MnFe2Ni3 (P2/m): finding the biaxial strain in the (001) plane that gives a target maximum atomic spin moment

We sought the biaxial strain in the (001) plane at which the maximum atomic spin moment of MnFe2Ni3 (P2/m) reaches 2.438 μB, within 0.006 μB. The maximum atomic spin moment was calculated with PBEsol in VASP 6.6.1. Only -2.25, -1.5, -0.75 and 0 % are available as settings for the runs.

The run at −2.25 % gives 2.359 μB. Since the first run used an extreme setting and came out too low, the search could only continue in one direction. −1.5 % was next and gave 2.389 μB. A straight line through the last two runs points to about −0.27 %. The run at 0 %, the nearest setting, gives 2.458 μB. From a straight line through the last two results, the target lies at about −0.43 %. At −0.75 %, the closest setting, the value is 2.426 μB. −0.75 % and 0 % are adjacent settings, and the target of 2.438 μB falls between their results. Neither result lies within the tolerance. The search therefore ends without a match. The nearest result is 2.426 μB, from −0.75 %. By linear interpolation, the target would be reached near −0.47 %.